# Adjustment of biaxial strain in the (10-10) plane to obtain a given density in Pb2SeS (R-3m)

The aim is to find the biaxial strain in the (10-10) plane for which Pb2SeS (R-3m) has a density of 7.42 g/cm³, to within 0.02 g/cm³. Calculations with PBE, carried out in CP2K, serve this purpose. Results can be obtained at -1.2, 0, +1.2 and +2.4 %, and at no other settings.

The starting point is 0 %, which gives 7.57 g/cm³. It is known that stretching a crystal usually lowers its density. As the value at this stage is too high, the search proceeds to +1.2 %, which gives 7.46 g/cm³. Since the previous change was in the right direction but too small, the setting is advanced to +2.4 %, where the result is 7.36 g/cm³. No available setting reproduces the target of 7.42 g/cm³ within the tolerance. It lies between the results for the neighbouring settings +1.2 % and +2.4 %, of which +1.2 % comes closer, giving 7.46 g/cm³. A straight line through the two results reaches the target at approximately +1.7 %.